This search looks for the pressure at which the density of TiTaMoC3 (P3m1) comes to 10.106 g/cm³, to within 0.020 g/cm³. PBEsol calculations, run in GPAW 26.7.0. We can compute at 0, 4, 8, 12 and 16 GPa, and at no setting in between.

The first calculation, at 4 GPa, returns 9.769 g/cm³. Current result: too low. Because pressure raises the density, 8 GPa is the setting to try next. The run gives 9.883 g/cm³. Straight-line estimate: 15.8 GPa. Next run at 16 GPa, the nearest available, returns 10.100 g/cm³. This result is close enough to 10.106 g/cm³, and the search ends.